Here we look for the strain along [001] under uniaxial stress at which the density of Sc2AlN3 (I4/mmm) equals 4.00 g/cm³, within 0.01 g/cm³, based on revPBE calculations in VASP 6.6.1. Runs are available only at the following settings: 0, +1.5, +3 and +4.5 %.

Starting at 0 %, the calculation gives 4.06 g/cm³. The value so far is too high. Since stretching a crystal usually lowers its density, the next setting to try is +1.5 %, and it gives 4.03 g/cm³. A linear estimate from the last two runs points to about +3.0 %. The run is made at +3 %, the nearest available setting, and yields 4.00 g/cm³. This is close enough to 4.00 g/cm³, so no further runs are needed.